# Screening crystals of space group Pm by mean nearest-neighbour distance

Looking among 14 crystals of space group Pm for a mean nearest-neighbour distance of 2.3426 Å within 0.0400 Å. Mean nearest-neighbour distance is calculated for one candidate at a time, with LDA in SIESTA.

Known mean atomic mass of the candidates:

| candidate | mean atomic mass (u) |
|---|---|
| Zr2HfTiO8 | 44.7 |
| Ta3Ru3P2 | 113.5 |
| ZrHfTeSe3 | 105.7 |
| ZrSi4Sn3S2O14 | 35.3 |
| TaVS5 | 56.0 |
| AgB3P3 | 33.3 |
| ZrMoTe2Se2 | 100.1 |
| WMoSe4 | 99.3 |
| Cu3Ag3Sn2 | 94.0 |
| Ni2PdRuSi2Ge2 | 65.8 |
| Zr3Si4SnS2O14 | 33.0 |
| TaSn3Te3Se5 | 109.6 |
| Ru3Mo3P2 | 81.6 |
| HfTi2SiO8 | 35.9 |

The choice is guided by earlier results for crystals of space group Pm: where the mean atomic mass is higher, the mean nearest-neighbour distance is mostly larger. Run 1 is TaVS5, with mean nearest-neighbour distance at 2.2736 Å. That is too low, so the next candidate has a higher mean atomic mass: Ni2PdRuSi2Ge2, with 65.8 u. It gives 2.3365 Å. That meets the target. The search ends with this crystal after two runs.